# Finding the biaxial strain in its plane that gives PtSnSe2S2 (single layer) a target ionisation energy

This search looks for the biaxial strain in its plane at which PtSnSe2S2 (single layer) reaches an ionisation energy of 5.767 eV, within 0.020 eV. I ran the calculations with PBE in GPAW 26.7.0. I took the structures from an earlier relaxation at the PBEsol level. My runs are restricted to a fixed set of settings, namely 0, +1.5, +3 and +4.5 %.

Starting point: 0 %, result 5.418 eV.

I started at the end of the available range and got a value that was too low. That leaves only the settings on one side, and I continued with +3 %, which gave 5.663 eV.

The linear estimate from the two latest runs is +4.3 %. Taking the nearest setting, +4.5 %, I obtained 5.768 eV.

The result lies within the tolerance of the target, so no further runs are needed.

The following table gives each run I performed, in the order in which it was done.

```
strain (%)  ionisation energy (eV)
0                            5.418
3                            5.663
4.5                          5.768
```